Search over biaxial strain in the (0001) plane for a prescribed volume per atom of W2N (P-31m)

This section describes a search for the biaxial strain in the (0001) plane at which the calculated volume per atom of W2N (P-31m) equals 12.54 Å³ within 0.02 Å³. All runs used PBE as implemented in Quantum ESPRESSO. Runs are available at -2, -1, 0, +1 and +2 % and at no other settings.

A calculation at 0 % gives a value of 12.45 Å³. The value obtained so far is too low. Since stretching a crystal usually gives it more volume, the next run was made at +1 %, which gives 12.53 Å³. The target of 12.54 Å³ is met at +1 %, where the value is 12.53 Å³. This required two runs in total.